# Matching a wanted ionisation energy within a set of films that contain cadmium

Among 12 films that contain cadmium, we look for one whose ionisation energy is 4.5 eV, to within 0.1 eV. Each candidate is calculated separately with PBE+D3(BJ), using VASP 6.6.1. We take the crystal structures as relaxed earlier with PBE.

For reference, we list the band gap of each candidate. These values come from earlier calculations.

<table>
<tr><th>candidate</th><th>crystal structure</th><th>film</th><th>band gap (eV)</th></tr>
<tr><td>CdSnTe3(11-20)</td><td>R3m</td><td>8.7 Å</td><td>0.76</td></tr>
<tr><td>Sr2ZnCdP2F2(100)</td><td>–</td><td>8 Å, Cd at the surface</td><td>0.47</td></tr>
<tr><td>CdSe(110)</td><td>zinc blende</td><td>6.6 Å</td><td>1.45</td></tr>
<tr><td>Cd2TeSe(11-20)</td><td>P3m1</td><td>9.1 Å</td><td>1.48</td></tr>
<tr><td>MgCdS2(11-20)</td><td>P3m1</td><td>4.1 Å</td><td>2.92</td></tr>
<tr><td>CdZnS2(11-20)</td><td>R3m</td><td>4.0 Å</td><td>2.40</td></tr>
<tr><td>Cd2SeS(11-20)</td><td>P3m1</td><td>8.6 Å</td><td>1.68</td></tr>
<tr><td>CdAs(001)</td><td>Pbca</td><td>12.2 Å</td><td>0.37</td></tr>
<tr><td>CdS(10-10)</td><td>wurtzite</td><td>10.9 Å</td><td>1.45</td></tr>
<tr><td>MgCdSe2(11-20)</td><td>P3m1</td><td>8.6 Å</td><td>2.06</td></tr>
<tr><td>CdTe(110)</td><td>zinc blende</td><td>7.0 Å</td><td>1.48</td></tr>
<tr><td>CdSb(001)</td><td>Pbca</td><td>13.1 Å</td><td>0.44</td></tr>
</table>

Among films that contain cadmium, a larger band gap has mostly gone together with a higher ionisation energy in earlier results. This helps us decide which candidate to try next.

For CdS(10-10), the first crystal we calculate, the ionisation energy is 6.0 eV. That lies above the target, so we look for a smaller band gap. The choice is CdAs(001), whose band gap is 0.37 eV, and the result is 4.5 eV. So CdAs(001) is the crystal we were looking for, with a value of 4.5 eV. It took two runs to find it.